## Screening of crystals of the WC type for a target elastic constant C11

The question addressed was which of 9 crystals of the WC type attains an elastic constant C11 of 236.5 GPa, within 20.0 GPa. The elastic constant C11 was calculated successively for single candidates, using r2SCAN with the unnamed code. Values of mean nearest-neighbour distance from earlier calculations are collected below for all candidates.

```
candidate,mean nearest-neighbour distance (Å)
AuRu,2.77
NbAs,2.63
MoC,2.19
VN,2.05
NbN,2.23
NbP,2.54
WP,2.46
WC,2.20
TaN,2.23
```

For crystals of the WC type, it was found earlier that the elastic constant C11 is mostly lower where the mean nearest-neighbour distance is larger. This trend is used in selecting candidates.

The search was started with NbN. Its elastic constant C11 was found to be 598.8 GPa. The value exceeds the target. Accordingly, NbAs, whose mean nearest-neighbour distance is larger at 2.63 Å, was calculated next and yielded 238.5 GPa. The target of 236.5 GPa is thus met within the tolerance, and the search is concluded after two runs.